The share of Ti replaced by Zr is sought at which the bulk modulus of TiB2 (P6/mmm) comes to 241.50 GPa, within 1.00 GPa. The bulk modulus is calculated with PET-OMAD-S in UPET. The admissible settings are 0, 33.3, 66.7 and 100 %, and no others.

First result, at 33.3 %, is 229.79 GPa.

The result falls short of the target. To find the direction, a second run is made at 0 %, giving 241.92 GPa.

This is within the tolerance, and the search ends.